Which of 10 crystals that contain tellurium reaches a mean nearest-neighbour distance of 2.526 Å, within 0.010 Å, is settled by calculation. With r2SCAN+D3(BJ) in the unnamed code, the candidates are treated one at a time. The table below gives the mean atomic mass of each candidate, which is known beforehand.

```json
[
  {"candidate": "Al2Ga2GeSb2Te", "structure": "C2", "mean atomic mass (u)": 79.6},
  {"candidate": "Zr3Te2Se2S2", "structure": "C2", "mean atomic mass (u)": 83.4},
  {"candidate": "Al4TeSeS2", "structure": "P3m1", "mean atomic mass (u)": 47.3},
  {"candidate": "Ga3Tl3TeSe5", "structure": "Cm", "mean atomic mass (u)": 112.1},
  {"candidate": "LaTe2", "structure": "P6_3/mmc", "mean atomic mass (u)": 131.4},
  {"candidate": "MgZnHgTe3", "structure": "Imm2", "mean atomic mass (u)": 112.2},
  {"candidate": "Sn4TeS7", "structure": "Fmm2", "mean atomic mass (u)": 68.9},
  {"candidate": "Mg4TeS3", "structure": "Pm", "mean atomic mass (u)": 40.1},
  {"candidate": "As4Te4SeS", "structure": "P2/m", "mean atomic mass (u)": 92.1},
  {"candidate": "Pt4Te5S3", "structure": "P3m1", "mean atomic mass (u)": 126.2}
]
```

Within crystals that contain tellurium, earlier results show a higher mean atomic mass mostly paired with a larger mean nearest-neighbour distance, and this is what guides the choice here.

Starting with Sn4TeS7, we find a mean nearest-neighbour distance of 2.443 Å.

This is too low, so the next candidate should have a higher mean atomic mass: Al2Ga2GeSb2Te, with a mean atomic mass of 79.6 u. It gives 2.525 Å.

Since the result is within the tolerance, the search has found its crystal.